We look for the share of Mg replaced by Cd that brings the maximum zone-centre vibration frequency of MgTe (R3m) to 249.2 cm⁻¹, allowing a deviation of 3.0 cm⁻¹. The runs are r2SCAN calculations carried out in the unnamed code. Here the available settings are 0, 16.7, 66.7, 83.3 and 100 %, and results exist for no others.

At 100 %, the first run gives a value of 150.1 cm⁻¹. We started at one end of the available settings, and the value there is too low. Only the settings on the opposite side can help, so the next run uses 66.7 % and yields 258.0 cm⁻¹. The results at 66.7 % and 100 % lie on either side of the target. A run at 83.3 %, between these settings, gives 250.1 cm⁻¹. The result agrees with 249.2 cm⁻¹ to within the tolerance, and no further runs are needed.